Target electronic permittivity of GeO2 (P3_121): search over the biaxial strain in the (0001) plane

The biaxial strain in the (0001) plane is varied until the electronic permittivity of GeO2 (P3_121) lies within 0.009 of 3.027. The electronic permittivity is obtained with SG4 in VASP. Only the settings -3, -1.5, 0, +1.5 and +3 % are available for calculation.

The first run, at 0 %, gives 3.113. The value lies too high. To find which way to go, the next run is at +1.5 %, and it gives 3.069.

From a straight line through the last two results, the target lies at about +2.9 %. The next run is at +3 % and gives 3.030. The deviation from 3.027 is within the tolerance. In total, the search took three runs.